## Finding the biaxial strain in the (001) plane that gives Ga2O3 (C2/m) a chosen volume per atom

We want the volume per atom of Ga2O3 (C2/m) to come to 10.32 Å³, within 0.02 Å³, and ask which biaxial strain in the (001) plane achieves this. The answer comes from r2SCAN calculations in VASP. The choice is restricted to -3, -2, -1 and 0 %, since these are the only settings at which a run can be made.

The first run, at 0 %, gives 10.59 Å³. So far the value is too high. Physics gives a clear hint here: stretching a crystal usually gives it more volume. Following that hint, we move to -2 % and obtain 10.31 Å³. The search is finished, since this value is close enough to 10.32 Å³. It took two runs. For exactly 10.32 Å³, interpolation between the runs suggests a setting of about -1.93 %.